For ZrHf2TaO8 (Amm2), we search for the strain along [010] under uniaxial stress that gives a density of 9.432 g/cm³, within 0.006 g/cm³, using PET-OMat-S as implemented in UPET. We compute this quantity only at -4.5, -3, -1.5 and 0 %.

The first run, at −1.5 %, gives 9.474 g/cm³. Because stretching a crystal usually lowers its density and the present value is too high, we choose 0 % as the next setting. It gives 9.430 g/cm³. This result lies within the tolerance, and the search ends. An interpolation between the calculated points reaches 9.432 g/cm³ exactly at about −0.07 %.